At what pressure does the density of ReWO6 (P4/mmm) reach 7.22 g/cm³, to within 0.02 g/cm³? This is answered with a series of PET-MAD-S 1.6 calculations in UPET. Calculations can be carried out only at 0, 3, 6, 9 and 12 GPa, so any answer is restricted to these settings.

The first run, at 9 GPa, gives 7.47 g/cm³. At this point the result is too high. It is known that pressure raises the density, so the search moves to 6 GPa, obtaining 7.39 g/cm³.

A linear estimate from the last two results puts the target at roughly -0.4 GPa, so the next run is at 0 GPa. It gives 7.22 g/cm³. With 7.22 g/cm³ at 0 GPa, the target of 7.22 g/cm³ is met and the search stops after three runs.